Adjusting biaxial strain in the (010) plane to reach a target mean nearest-neighbour distance in MgGeO3 (Cmcm)

The aim is to find the biaxial strain in the (010) plane at which the mean nearest-neighbour distance of MgGeO3 (Cmcm) reaches 1.9230 Å, within 0.0010 Å, using rigid-ion Morse calculations in LAMMPS 22 Jul 2025. We can run the calculations at -2, -1, 0, +1 and +2 %, and at no other settings.

A first run at +1 % comes out at 1.9365 Å. The value so far is too high. Because stretching a crystal usually moves its atoms apart, the next run uses 0 %, which gives 1.9297 Å.

Next, -1 % is chosen as the setting nearest to -1.0 %, where a straight line through the last two runs meets the target. It gives 1.9231 Å. At -1 %, the result of 1.9231 Å lies within the tolerance, so the search ends after three runs.

The table below lists every run described above, in the order in which it was made.

| strain (%) | mean nearest-neighbour distance (Å) |
|---|---|
| 1 | 1.9365 |
| 0 | 1.9297 |
| -1 | 1.9231 |